### Identifying a crystal with a set electron affinity among films that contain oxygen

We seek, among 11 films that contain oxygen, a crystal whose electron affinity equals 3.52 eV to within 0.10 eV. Each candidate is computed in turn with vdW-DF2 in SIESTA. All structures had previously been relaxed at the PBEsol level. From earlier calculations, the band gap of every candidate is already known and is given in the following table.

```
candidate         crystal structure                     film  band gap (eV)
CaCdS2O8(010)                  Amm2                    3.5 Å           3.07
Mg2SiGeO6(100)                    –  10 Å, Ge at the surface           2.58
Ba3In2O6(101)                I4/mmm                   12.4 Å           0.98
In2O3(001)                     C2/m                    6.6 Å           0.79
Mg5ZnO6(100)                   C2/m                   19.0 Å           3.50
LuVO4(001)                   I4_1/a                    5.5 Å           2.97
In2Ge2O7(110)                  C2/m                   15.7 Å           1.42
InGaZnO4(11-20)                 R3m                    6.6 Å           1.65
ZnCd2HgO4(11-20)               P3m1                    5.2 Å           0.94
MgSiO3(100)                       –  10 Å, Si at the surface           3.18
MgGeO3(001)                    C2/c                   10.2 Å           2.39
```

Earlier results for films that contain oxygen indicate that those with a larger band gap mostly have a smaller electron affinity, which is used to guide the search.

1. For In2Ge2O7(110), the first candidate, the calculated electron affinity is 6.13 eV.
2. Since the value is too high, Mg5ZnO6(100) is tried next, having a larger band gap of 3.50 eV. It yields 1.72 eV.
3. Linear estimation from the latest pair suggests a band gap near 2.65 eV, so Mg2SiGeO6(100) (2.58 eV) is next, yielding 4.40 eV.
4. From a straight line through the two latest points, the target lies near a band gap of 2.88 eV. We calculate LuVO4(001), at 2.97 eV, and obtain 4.69 eV.
5. This departure for LuVO4(001) shows that band gap does not fully determine the outcome. We continue with the remaining candidates. Next is MgSiO3(100), whose band gap of 3.18 eV is larger. Its result is 3.60 eV.

This crystal is the one sought, and the search ends after five runs.